For Mg2SiGeN4 (Pc), the task is to locate the strain along [100] under uniaxial stress that gives a band gap of 3.330 eV, with a tolerance of 0.007 eV. The runs are done with PBEsol in VASP. It is worth keeping in mind that the runs are limited to a fixed set of settings, namely 0, +1.2, +2.4 and +3.6 %.

At 0 %, the starting point, the result is 3.414 eV. Since the first run, made at the end of the range, gave a value that was too high, every setting that could lower it lies on the same side. We take +2.4 % next and find 3.330 eV. With this value inside the tolerance, the search is complete after two runs.